The target is a volume per atom of 13.591 Å³ for AlCu (C2/m), within 0.010 Å³. The setting to vary is strain along [001] under uniaxial stress. Each run uses EAM in LAMMPS 22 Jul 2025. The settings at which a calculation may be performed are restricted to 0, +1.5, +3 and +4.5 %.

A first calculation at 0 % gives 13.442 Å³. So far the result was too low. It is known that stretching a crystal usually gives it more volume. That pointed to +1.5 % as the next setting. The run gave 13.512 Å³. A linear estimate from the last two runs points to about +3.2 %. The run at +3 % is the nearest possible. Its value is 13.586 Å³. The target is met within the tolerance. That ends the search after three runs.